### Screening crystals that contain europium by maximum atomic spin moment

Which crystal, of 12 crystals that contain europium, reaches a maximum atomic spin moment of 6.71 μB, within 0.01 μB? Candidates are calculated singly with PBE+U in VASP. Each candidate's volume per atom is already known from earlier calculations, as listed below.

| candidate | structure | volume per atom (Å³) |
|---|---|---|
| Eu2Au2Pb | P4/mbm | 28.3 |
| Eu2Ag2Pb | P4_2/mnm | 29.2 |
| EuOs4B4 | P4_2/n | 13.0 |
| EuCu2GeSe4 | P3_121 | 24.7 |
| EuMn6Sn6 | P6/mmm | 18.2 |
| Eu3CoSi2Ge | C2/m | 23.7 |
| Eu2Os3B5 | C2 | 14.6 |
| Eu3NbB7 | Cmcm | 13.4 |
| La3EuAl14Pt2 | Imm2 | 20.9 |
| LiEu2Ge2 | P4/mbm | 27.3 |
| Eu2Ga7Ag | P-4m2 | 21.4 |
| EuOs12C6 | R-3m | 12.8 |

Earlier results for crystals that contain europium show that those with a larger volume per atom mostly have a larger maximum atomic spin moment. This guides the choice of candidate.

EuCu2GeSe4 comes first. Its maximum atomic spin moment is 6.74 μB.

That is too high, so the next candidate has a smaller volume per atom: La3EuAl14Pt2, at 20.9 Å³. It gives 6.71 μB.

This crystal meets the target of 6.71 μB, and the search ends after two runs.